# Finding, among crystals of space group R3m, a crystal that meets a required longitudinal speed of sound

The question here is which of 9 crystals of space group R3m has a longitudinal speed of sound of 4.07 km/s, within 0.10 km/s. The longitudinal speed of sound is calculated with PET-MAD-S 1.6+D3(BJ) in UPET 0.3.1, for one candidate at a time.

The mean nearest-neighbour distance of each candidate is already known from earlier calculations and is listed in the following table.

| candidate | mean nearest-neighbour distance (Å) |
|---|---|
| AlGa4As5 | 2.44 |
| AlGa4Sb5 | 2.64 |
| AlGa4P5 | 2.35 |
| AlGa4N5 | 1.92 |
| ScInN2 | 2.11 |
| Cd3Hg2Te5 | 2.82 |
| ZnHgSeS | 2.44 |
| Zn2Cd3Se2S3 | 2.45 |
| BaCaNCl | 2.66 |

Earlier results for crystals of space group R3m show that those with a larger mean nearest-neighbour distance mostly have a lower longitudinal speed of sound. This guides the choice among the candidates. For the first candidate, Cd3Hg2Te5, the longitudinal speed of sound is found to be 2.86 km/s. Since the result falls short of the target, we turn to a smaller mean nearest-neighbour distance and take AlGa4Sb5, with 2.64 Å, which gives 4.09 km/s. This meets the target 4.07 km/s within the tolerance, and the search among the crystals concludes after two runs.